At which biaxial strain in its plane does Al2BN3 (single layer) have a mean nearest-neighbour distance of 1.5709 Å? We accept a deviation of 0.0030 Å. The calculations use PBE in GPAW. You can run the calculation at -2, -1, 0, +1 and +2 %, but at no other setting.

The first run is at -2 %. It gives 1.5538 Å. The current value is too low. Because stretching a crystal usually moves its atoms apart, the next setting is -1 %. This run gives 1.5692 Å. That meets the target of 1.5709 Å. No more runs are needed.